Which of 12 crystals with the rock-salt structure has an effective hole mass of 1.662 mₑ, within 0.050 mₑ? Candidates are calculated one at a time with r2SCAN in Quantum ESPRESSO. Structural relaxation had been carried out beforehand with PBEsol.

Earlier calculations provide the minimum direct gap for all candidates, as listed below.

```
candidate,minimum direct gap (eV)
NaBr,4.94
ZnO,2.93
RbBr,4.85
CsF,6.21
KCl,5.82
RbI,4.49
SrS,3.38
SrO,3.90
MgS,4.67
MgO,5.49
NaI,4.53
LiCl,7.39
```

For crystals with the rock-salt structure, earlier results indicate that the effective hole mass is mostly larger when the minimum direct gap is larger. This rule guided the next choice.

The first candidate is RbI, with an effective hole mass of 1.185 mₑ. The value is below the target, and KCl, with a larger minimum direct gap of 5.82 eV, is tried next. It gives 1.680 mₑ. Since the result agrees with 1.662 mₑ, this crystal is the one that was looked for.